### Screening crystals of space group P2_1/c that contain sulfur by formation energy

Which of 13 crystals of space group P2_1/c that contain sulfur has a formation energy of -0.9320 eV/atom, within 0.0600 eV/atom? The formation energy is calculated with PBEsol in VASP, one candidate at a time.

For all candidates, the mean atomic mass is known in advance:

```
candidate  mean atomic mass (u)
RbHSO4                     26.1
ZrS2                       51.8
PdPtSe2S2                  87.3
OsSbS                     114.7
PtSeS                     102.0
TaInSe2S2                  86.3
PdSeS                      72.5
LiCS2                      20.8
FeAsS                      54.3
BaPS3                      52.9
CsHSO4                     32.9
KHSO4                      19.5
La2S2O                     71.6
```

The choice of candidate rests on a trend from earlier results for crystals of space group P2_1/c that contain sulfur. Those with a higher mean atomic mass mostly show a higher formation energy.

For the first candidate, RbHSO4, the result is -1.6724 eV/atom.

The result is too low. With a higher mean atomic mass of 54.3 u, FeAsS is next and gives -0.5986 eV/atom.

A straight line through the last two results puts the target at a mean atomic mass of about 45.5 u. Of the remaining candidates, ZrS2 comes nearest, at 51.8 u, and gives -1.5672 eV/atom.

Too low, so we move to a higher mean atomic mass. For BaPS3, with 52.9 u, the result is -1.2324 eV/atom.

The search ends without a match. From the results so far and the rule that guided the search, the wanted crystal should have a mean atomic mass between 52.9 u and 54.3 u. None of the untried candidates falls in that range. The closest result is that of BaPS3, with -1.2324 eV/atom.